Here we search for the biaxial strain in the (001) plane that brings the volume per atom of SiGe2SnO8 (P2/m) to 9.784 Å³ within 0.010 Å³, using rigid-ion Morse in LAMMPS 22 Jul 2025. Keep in mind that runs are possible only at -1, -0.5, 0, +0.5 and +1 %.

The first run, at +1 %, gives 9.837 Å³. The value so far is too high. Since stretching a crystal usually gives it more volume, the next run uses 0 %, which gives 9.730 Å³. Drawing a straight line through the last two points, we expect the target at about +0.50 %. At +0.5 %, the nearest setting we can use, the result is 9.783 Å³. That is within the tolerance, and the search ends here.